**La3Sc3Tl2C2 (P-4m2): setting the strain normal to the plane by biaxial strain in the (001) plane**

Goal: find the biaxial strain in the (001) plane at which La3Sc3Tl2C2 (P-4m2) has a strain normal to the plane of 0.8 % within 0.2 %, using PBEsol calculations in VASP. Sampling is restricted to -3, -1.5, +1.5 and +3 %, with nothing in between.

The search begins at +3 %, with a result of -1.6 %.

It is known that a crystal that is stretched in a plane usually gets thinner across it. With the current value too low, that points to -1.5 %, and the run there gives 0.9 %.

Target reached: -1.5 % gives 0.9 %, close enough to 0.8 %, after two runs in all.

By interpolation, the setting for exactly 0.8 % is roughly -1.32 %.